A survey of crystals that contain selenium for a prescribed bulk modulus

Among 8 crystals that contain selenium, a crystal is sought with a bulk modulus of 50.9 GPa, within a tolerance of 2.0 GPa. The bulk modulus of each candidate is calculated in turn with SevenNet-0, using SevenNet 0.13.0.

The mean nearest-neighbour distance of each candidate is known from earlier calculations and is listed below.

\begin{tabular}{lrr}
\hline
candidate & structure & mean nearest-neighbour distance (Å) \\
\hline
Ca3MgSe4 & Pm-3m & 2.929 \\
CaCuSe2 & P4/mmm & 2.604 \\
ZnCd3HgTe4Se & C222 & 2.739 \\
Ni3SeO6 & R3 & 1.908 \\
Mg3HgSeS3 & P3m1 & 2.513 \\
Sn4Pb2Te3Se3 & P2/m & 3.092 \\
PdPtTeSe & Pmm2 & 2.505 \\
K2Na3Ag3Se4 & Cm & 2.784 \\
\hline
\end{tabular}

Among crystals that contain selenium, a larger mean nearest-neighbour distance has in earlier results mostly gone together with a lower bulk modulus. The search draws on this tendency.

1. Ni3SeO6 is calculated first and gives 153.0 GPa.
2. The result lies above the target. A candidate with a larger mean nearest-neighbour distance is therefore selected, namely K2Na3Ag3Se4, at 2.784 Å, and its calculation yields 19.4 GPa.
3. A straight line through the last two results places the target at a mean nearest-neighbour distance of about 2.577 Å. Of the remaining candidates, CaCuSe2 comes closest, with 2.604 Å, and gives 49.5 GPa.

With this value, the crystal meets the target of 50.9 GPa and the search is complete after three runs.